## Strain along [11-20] under uniaxial stress as a means of setting the minimum direct gap of HfSe2 (CdI2 type)

At which strain along [11-20] under uniaxial stress does the minimum direct gap of HfSe2 (CdI2 type) come to 1.164 eV, to within 0.007 eV? Calculations with LDA in PySCF 2.15.1 are used to answer this. The structural parameters on which these values rest were obtained in an earlier relaxation with r2SCAN+D3(BJ). Calculations are available only at the following settings: -1.5, -1, -0.5 and 0 %.

The search begins at 0 %, where the result is 1.306 eV.

At the extreme setting used first, the value was too high. This leaves only the settings on one side to be tried. The run at -1 % gives 1.214 eV.

The straight line defined by the last two runs meets the target at approximately -1.54 %. The next run is therefore made at -1.5 %, the nearest available setting, giving 1.164 eV.

The result is within the tolerance, so no further run is needed. In total, three runs were made.